The question addressed here is which of 13 films with (010) faces that contain arsenic has an ionisation energy of 5.09 eV, within 0.03 eV. The ionisation energy is calculated with PBE in GPAW 26.7.0 for one candidate at a time.

For each of the candidates, the mean nearest-neighbour distance is known from previous calculations, as summarised in the table that follows.

```
candidate         crystal structure    film  mean nearest-neighbour distance (Å)
Ga3Sb2As(010)                  Imm2   6.4 Å                                2.576
Ga3SbAs2(010)                  Imm2  12.6 Å                                2.526
Ba3Zn2As4(010)                 C2/m   4.5 Å                                2.689
AlGa2Sb2As(010)                Imm2   6.4 Å                                2.589
AlGa5As6(010)                    Cm  12.2 Å                                2.480
Ga5InAs6(010)                    Cm  12.4 Å                                2.498
Al2AsP(010)                      Cm   7.9 Å                                2.382
Al6SbAs4P(010)                   Cm  12.3 Å                                2.452
Al2GaIn2As5(010)                 Cm   4.2 Å                                2.472
AlGa2As3(010)                  Imm2  18.3 Å                                2.481
Al2GaAsP2(010)                 Imm2  17.6 Å                                2.392
AlGa3Bi2As2(010)                 Cm   8.6 Å                                2.559
GaCuAsCl(010)                    Cc   7.9 Å                                2.311
```

Previous results for films with (010) faces that contain arsenic suggest an opposing trend: where the mean nearest-neighbour distance is larger, the ionisation energy is mostly lower, and the search draws on this.

Starting with Ba3Zn2As4(010), the calculation gives an ionisation energy of 2.69 eV. With the value too low, the next choice is Al2GaAsP2(010), which has a smaller mean nearest-neighbour distance of 2.392 Å and gives 5.32 eV. Drawing a straight line through the two most recent results places the target near a mean nearest-neighbour distance of 2.418 Å, so Al6SbAs4P(010), the closest of those left at 2.452 Å, is calculated next and yields 5.18 eV. From a straight line through the last two results, the target should correspond to a mean nearest-neighbour distance of roughly 2.491 Å, and the nearest remaining candidate, Ga5InAs6(010) with 2.498 Å, gives 4.93 eV. A linear estimate from the two latest results gives a mean nearest-neighbour distance of about 2.469 Å for the target, and Al2GaIn2As5(010), which at 2.472 Å comes nearest among the remaining crystals, gives 5.34 eV. A straight line through the last two results puts the target at a mean nearest-neighbour distance of about 2.488 Å. Among the remaining candidates, AlGa2As3(010) comes nearest, with 2.481 Å, and it gives 5.08 eV. With this result, the crystal in question is identified as the one that was sought, after six runs in total.